Target: a minimum optical phonon frequency of 35.0 cm⁻¹ for AlAgS2 (P3m1), within 0.6 cm⁻¹. Variable: biaxial strain in the (10-10) plane. Method: HSE06 in the unnamed code. The calculations can be done at -1, -0.5, 0, +0.5 and +1 % and at no other setting.

At -1 %, the first run gives 36.2 cm⁻¹. The first run used a setting at one end of the range. Its result was too high. Only settings on one side remain. The next run uses 0 % and gives 32.3 cm⁻¹.

A straight line through the last two runs reaches the target at about -0.69 %. The nearest available setting is -0.5 %. It gives 34.8 cm⁻¹. This lies within the tolerance. The search ends.

The following table gives each run in the order it was made.

```
strain (%)	min. optical phonon at Γ (cm⁻¹)
-1	36.2
0	32.3
-0.5	34.8
```